## Finding the share of Te replaced by Se that gives ZnTe (zinc blende) the lattice parameter a I want

The question is at which share of Te replaced by Se the lattice parameter a of ZnTe (zinc blende) reaches 6.043 Å, within 0.020 Å, and PBEsol calculations in GPAW 26.7.0 are used to find it. The choice is restricted to 0, 25, 50, 75 and 100 %, since those are the only settings at which runs can be made.

A first calculation at 50 % comes out at 5.845 Å. That is too low, and since a single run does not show which way to go, a second run was made at 0 %, giving 6.054 Å. That is within the tolerance of the target, so the search stops here. If the value is to be 6.043 Å exactly, interpolation between the runs gives about 2.6 %.